# Finding the biaxial strain in the (001) plane that gives Fe2CoNi (P4/mmm) a target density

Using PET-OMat-S as run in UPET 0.3.1, calculations are performed for Fe2CoNi (P4/mmm) at several values of the biaxial strain in the (001) plane until its density lies within 0.010 g/cm³ of 9.150 g/cm³. Runs can be carried out only at -0.5, 0, +0.5 and +1 %, so the answer has to be found among these settings.

The initial run is made at 0 % and gives 9.171 g/cm³. Stretching a crystal usually lowers its density, as is known from physics. With the current value too high, this fixes the side on which the next setting lies, and +1 % was therefore run. Its result was 9.056 g/cm³. The runs at 0 % and +1 % fall on either side of the target, and so +0.5 %, lying between them, is chosen next. It yields 9.117 g/cm³. No available setting meets the target. The neighbouring settings 0 % and +0.5 % give results on either side of 9.150 g/cm³, but both lie outside the tolerance. Of the two, 0 % comes closer, with 9.171 g/cm³, and a linear interpolation between them places the target at about +0.19 %.